### A search among arsenic-doped crystals that contain silicon for a given substitution energy

The task is to identify which of 11 arsenic-doped crystals that contain silicon has a substitution energy within 0.070 eV of -0.740 eV, calculating the substitution energy with PBE in the unnamed plane-wave code for one candidate at a time.

The table below lists the change in volume per atom of every candidate, taken from earlier calculations.

| candidate | crystal structure | defect | change in volume (%) |
|---|---|---|---|
| ZrPt3Si4 | Pm | As-doped, cell of 32 atoms | 0.930 |
| Ni3Pd2Pt3Si4 | Pm | As-doped, cell of 24 atoms | 1.680 |
| PtSi | Pnma | As-doped, cell of 32 atoms | 1.122 |
| TaW3Si8 | I4/mmm | As-doped, cell of 24 atoms | 0.818 |
| WSiGe | Pmmn | As-doped, cell of 24 atoms | 0.316 |
| ZrTi3Si4 | Cmc2_1 | As-doped, cell of 32 atoms | 0.400 |
| Si5Sn | P3m1 | As-doped, cell of 24 atoms | 0.735 |
| LaMn2Si2 | I4/mmm | As-doped, cell of 25 atoms | 0.338 |
| Y2AlSi2 | Immm | As-doped, cell of 35 atoms | 0.288 |
| NiSi2 | fluorite | As-doped, cell of 24 atoms | 1.857 |
| TiPt3Si4 | Pm | As-doped, cell of 32 atoms | 0.928 |

Within arsenic-doped crystals that contain silicon, earlier results link a larger change in volume per atom to a higher substitution energy in most cases. Candidates are chosen with this in mind.

1. Candidate 1, As-doped TaW3Si8, yields 0.883 eV.
2. Above target, so the search moves to As-doped Y2AlSi2, with a smaller change in volume per atom (0.288 %), and obtains -0.692 eV.

The search therefore ends: this is the crystal sought.